The question is which pressure brings the lattice parameter c of ZnSnO2 (Pm) to 11.123 Å within 0.020 Å. I calculate this with MACE-MPA-0 in MACE. The available settings are 0, 4, 8 and 16 GPa, and I have no runs between them.

I start at 0 GPa, which gives 11.230 Å. The last result was too high. Since pressure usually shortens the lattice parameters, the target lies toward 8 GPa, and that run gave 11.017 Å. From a straight line through the last two points, the target should lie at about 4.0 GPa. The closest setting I can use is 4 GPa, and it gives 11.125 Å. This is within the tolerance, so I stopped after three runs.

The table below lists all runs described above, in the order I made them.

```json
[
  {"pressure (GPa)": 0, "c (Å)": 11.230},
  {"pressure (GPa)": 8, "c (Å)": 11.017},
  {"pressure (GPa)": 4, "c (Å)": 11.125}
]
```